This section records a search among 12 crystals of four elements for one with a formation energy of -0.4457 eV/atom, within 0.1000 eV/atom. Each candidate was calculated in turn with PBEsol in GPAW. I start from the mean nearest-neighbour distances obtained in earlier calculations, which the table below gives for each candidate.

```
candidate    structure  mean nearest-neighbour distance (Å)
CaZrCo2O6       P4/mmm                               1.9711
Ca6As3Br2Cl       P31m                               2.8514
ZrSiGe2O8         Cmmm                               1.8703
Pd6Pt2SiGe7         Cm                               2.4732
Hf4Si4Te3S        I4mm                               2.6936
NbV2WSi4          Pmm2                               2.5500
BaTi2PbO6         I4mm                               2.0421
TaCoIrRu          Pmmm                               2.6671
TiTaNbC3          Imm2                               2.1844
AlIn2Sb2As        P3m1                               2.6335
MgZnSeS            R3m                               2.3828
Ba2TaVO6        P4/mmm                               2.1496
```

I relied on a trend seen in earlier results for crystals of four elements: where the mean nearest-neighbour distance is larger, the formation energy is mostly higher as well.

The first candidate is AlIn2Sb2As, and its formation energy comes out as -0.1206 eV/atom. The result lies above the target, so the next candidate was NbV2WSi4, with a smaller mean nearest-neighbour distance of 2.5500 Å. Its result is -0.3162 eV/atom. The linear estimate from the last two results is a mean nearest-neighbour distance of about 2.4947 Å. Among the remaining crystals, Pd6Pt2SiGe7 with 2.4732 Å is nearest, and its result is -0.5374 eV/atom. I therefore take this crystal as the answer to the search, after three runs in total.